### The volume per atom of ScAlGaN3 (I4mm) as a function of biaxial strain in the (001) plane

We searched for the biaxial strain in the (001) plane that brings the volume per atom of ScAlGaN3 (I4mm) to 9.508 Å³ within 0.020 Å³, calculating each setting with MS2 in GPAW. The available runs are restricted to -3, -2, -1 and 0 %, and intermediate settings were not computed.

A first calculation at -1 % yields 9.727 Å³. Given that stretching a crystal usually gives it more volume, a value that is too high points toward -3 %, and the run there gave 9.498 Å³. The result falls within the tolerance, so no further runs are needed. In total the search took two runs. Interpolated between the calculated points, the value would be exactly 9.508 Å³ at around -2.91 %.